The task is to find the pressure at which AlIn2AsP2 (P3m1) has a lattice parameter c of 10.120 Å, within 0.005 Å, using PBE calculations in Quantum ESPRESSO. The calculations can only be run at a fixed set of settings: 0, 0.5, 1 and 2 GPa.

The first run, at 0 GPa, gives 10.171 Å. It is well established that pressure usually shortens the lattice parameters. Given that the current value is too high, 0.5 GPa is the natural next choice, and it yields 10.144 Å. A linear estimate puts the target at about 0.94 GPa. With 1 GPa as the closest available setting, the calculation returns 10.118 Å. This lands close enough to the target of 10.120 Å, and the search stops there.